### Biaxial strain in the (0001) plane as a control of the minimum direct gap in AlGa3O6 (R3)

This section locates, by PBE calculations in VASP 6.6.1, the biaxial strain in the (0001) plane for which the minimum direct gap of AlGa3O6 (R3) equals 3.51 eV within 0.05 eV. Calculations are available only at -3, -1.5, 0, +1.5 and +3 %.

Starting at +3 %, we obtain 2.52 eV. At the extreme setting the first result was too low, which leaves settings on one side only. The next run, at +1.5 %, gave 2.88 eV. Drawing a straight line through the last two results gives about -1.1 % for the target. At -1.5 %, the nearest setting available, the result is 3.35 eV. A straight line through the two most recent points meets the target near -2.5 %. The run at -3 %, the nearest possible setting, yields 3.50 eV. The target of 3.51 eV is thus met within the tolerance, and the search stops here.